Goal: find among 13 crystals that contain sulfur one with a volume per atom of 15.1 Å³ within 0.4 Å³. Candidates are calculated one after another using PBE in GPAW. Known mean atomic mass of each candidate:

```
candidate     structure  mean atomic mass (u)
KFe2S6            Fd-3m                    38
Ga4In4TeSe6S       Amm2                    86
Pb3Se2S           P-3m1                   135
GaCdS2Cl           P2/m                    56
SnPb4Te2SeS2       Imm2                   135
Na3AsS4         P-42_1c                    34
Zr2P2S            P-3m1                    55
CaTiSO2          P4/mmm                    30
Li2Al2SeS3           Pm                    30
GaCuS2            I-42d                    49
Zn2TeS           P6_3mc                    73
CdCu2SnS4         I-42m                    61
Hg2SeS            P-4m2                   128
```

For crystals that contain sulfur, earlier results link mean atomic mass and volume per atom. A higher mean atomic mass mostly means a larger volume per atom. The next candidate is chosen on that basis. The first candidate is Pb3Se2S. Its volume per atom comes out as 28.9 Å³. That is too high. Next comes a crystal with a lower mean atomic mass: CaTiSO2, at 30 u. It gives 15.0 Å³. This is the crystal that was looked for. The search ends here.